Here the aim was an effective electron mass of 0.13 mₑ, within 0.02 mₑ, among 9 crystals that contain thallium. Each candidate was calculated in turn at the r2SCAN level in VASP. All calculations were performed on structures relaxed beforehand with PBEsol. Below, the candidates are listed together with their minimum direct gap, taken from earlier calculations.

| candidate | structure | minimum direct gap (eV) |
|---|---|---|
| Cs2InTlH6 | Fm-3m | 1.6 |
| LiTl2BiCl6 | P4/mmm | 1.9 |
| LiInTl2Cl6 | P4/mmm | 2.1 |
| Tl3SbS3 | R3m | 1.5 |
| In2TlP3 | P3m1 | 0.3 |
| NbTlPb2O6 | Amm2 | 2.2 |
| GaTlTeSe | Fmmm | 0.6 |
| Tl2HgSiTe4 | I-42m | 0.7 |
| TlBiTeSe | R3m | 0.4 |

In earlier results for crystals that contain thallium, those with a larger minimum direct gap were mostly found to have a larger effective electron mass, and the candidates were selected accordingly. Starting with Tl3SbS3, we obtain an effective electron mass of 0.39 mₑ. Next, GaTlTeSe was chosen for its smaller minimum direct gap of 0.6 eV, since the previous value was too high. It yields 0.63 mₑ. Moving away from the target, the result of GaTlTeSe shows that the minimum direct gap is not the only relevant factor. We continued with further candidates. Being too high, the value calls for a smaller minimum direct gap. For In2TlP3, with 0.3 eV, the result is 0.03 mₑ. Following the linear estimate of about 0.3 eV for the minimum direct gap, the next candidate was TlBiTeSe (0.4 eV), which yields 0.12 mₑ. Since its value matches the target of 0.13 mₑ within the tolerance, this crystal is the one that was looked for.